The aim was to find the volume per atom for which CdTe (zinc blende) has a band gap of 2.73 eV, to a tolerance of 0.02 eV. Calculations were carried out with r2SCAN0 in VASP 6.6.1. Runs are available at 31.605, 32.263, 32.922, 34.239, 34.897 and 35.284 Å³ and at no other settings.

At 32.922 Å³, the initial run gave a value of 2.67 eV. The result lies below the target. To establish the trend, a second point was calculated at 34.239 Å³, giving 2.53 eV.

From a linear estimate through the last two runs, the target should be reached at roughly 32.36 Å³. At 32.263 Å³, the closest accessible setting, the value was 2.74 eV. With this value inside the tolerance, the search was concluded.